# Adjusting the biaxial strain in the (0001) plane to bring Al2PN (R3m) to a target mean nearest-neighbour distance

The task is to find the biaxial strain in the (0001) plane for which the mean nearest-neighbour distance of Al2PN (R3m) equals 2.0306 Å, allowing 0.0010 Å. Runs are done with optB86b-vdW in VASP. Possible settings for the runs: -1.5, -0.75, 0, +0.75 and +1.5 % only.

The first calculation, at -1.5 %, comes out at 2.0255 Å. 0 % next, because the value is too low and stretching a crystal usually moves its atoms apart. Result: 2.0349 Å. From a linear estimate the target lies at about -0.69 %. The run at -0.75 %, as near as is available, gives 2.0301 Å. That meets the target of 2.0306 Å within tolerance. No further runs needed.